We search for the biaxial strain in the (10-10) plane at which the mean nearest-neighbour distance of Ga2BAs3 (P3m1) reaches 2.2953 Å within 0.0008 Å, using PBE calculations in GPAW. The available settings are limited to 0, +1.2, +2.4 and +3.6 %.

The first run, at 0 %, gives 2.2906 Å. The current value is too low. Since stretching a crystal usually moves its atoms apart, the next run uses +2.4 % and gives 2.3014 Å.

A straight line through the last two runs reaches the target at about +1.0 %. The nearest available setting is +1.2 %, which gives 2.2956 Å. This satisfies the tolerance, and the search concludes.